Calculations with LDA in SIESTA are used to find the strain along [001] under uniaxial stress at which the density of WMoO6 (Pmm2) is 5.73 g/cm³, within 0.01 g/cm³. The set of settings at which runs are possible is limited to -0.75, 0, +0.75 and +1.5 %.

The initial run is made at 0 % and yields 5.76 g/cm³.

The current value is too high. It is known that stretching a crystal usually lowers its density. The search therefore moves to +1.5 %, which yields 5.71 g/cm³.

A straight line through the last two runs reaches the target at about +0.90 %. The nearest available setting, +0.75 %, gives 5.73 g/cm³.

Since this is within the tolerance, the search terminates here, having required three runs.

The following table collects all runs described above, in chronological order.

```
strain (%)  density (g/cm³)
0                      5.76
1.5                    5.71
0.75                   5.73
```